**Search for a target band gap among crystals that contain oxygen**

Question: which of the 11 crystals that contain oxygen has a band gap of 3.995 eV, within 0.200 eV? I calculate the band gap with PBE in CP2K 2026.2, one candidate at a time.

For each candidate the mean nearest-neighbour distance is already known from earlier calculations, as follows.

| candidate | structure | mean nearest-neighbour distance (Å) |
|---|---|---|
| Zr2SO | P-6m2 | 2.47 |
| SiGe3O8 | Pmm2 | 1.85 |
| MgCO3 | R-3c | 1.47 |
| TiO2 | P6_422 | 1.82 |
| HfSi2GeO8 | C222 | 1.83 |
| SiGePb2O8 | Pmmm | 1.96 |
| SiGeO4 | P6_3 | 1.64 |
| CaMgC2O6 | R-3 | 1.50 |
| HfSeO | half-Heusler | 2.57 |
| Na5Li3HfO6 | R3 | 2.10 |
| TaAl2BiO8 | P2 | 1.92 |

Earlier results for crystals that contain oxygen show that those with a larger mean nearest-neighbour distance mostly have a smaller band gap. I use this to choose the next candidate.

1. For HfSi2GeO8, the first candidate, the band gap is 3.065 eV.
2. Since the value is too low, I pick SiGeO4, whose mean nearest-neighbour distance is smaller at 1.64 Å. Result: 4.087 eV.

This crystal meets the target of 3.995 eV, and the search is over.